The search here runs through 8 crystals of three elements, looking for a band gap of 3.59 eV within 0.10 eV. Each candidate is calculated in turn with PBEsol, using CP2K 2026.2. As a starting point, here is the mean nearest-neighbour distance of each candidate from earlier calculations.

```
candidate,mean nearest-neighbour distance (Å)
TiWSi4 (Amm2),2.561
HfZnO3 (R3c),2.000
LiCrO2 (R-3m),2.028
Al4Ni3Rh (P4/mmm),2.491
NbAlFe2 (Heusler),2.535
ZrHf2O6 (Immm),2.169
KHgS (C2/m),2.830
GeSiO3 (Amm2),1.766
```

Previous results offer a hint for crystals of three elements: where the mean nearest-neighbour distance is larger, the band gap is mostly smaller. The first candidate is KHgS, and its band gap comes out as 0.96 eV. Since the value is below the target, ZrHf2O6 follows, its mean nearest-neighbour distance of 2.169 Å being smaller. It returns 3.57 eV. That matches the target of 3.59 eV, so this crystal is the one sought.